Setting the strain along [11-20] under uniaxial stress so that Al3Sb2As (P3m1) has the required volume per atom

Problem: at which strain along [11-20] under uniaxial stress does the volume per atom of Al3Sb2As (P3m1) reach 27.74 Å³, to within 0.04 Å³? This is answered by calculations with PBE in VASP. The available settings are -3, -1.5, 0, +1.5 and +3 %. Runs cannot be performed anywhere else.

Starting at +1.5 %, the calculation gives 28.16 Å³. At present the value is too high. It is known that stretching a crystal usually gives it more volume, so the search moves to -1.5 %. This gives 27.72 Å³. That lies within the tolerance, and the search is complete after two runs.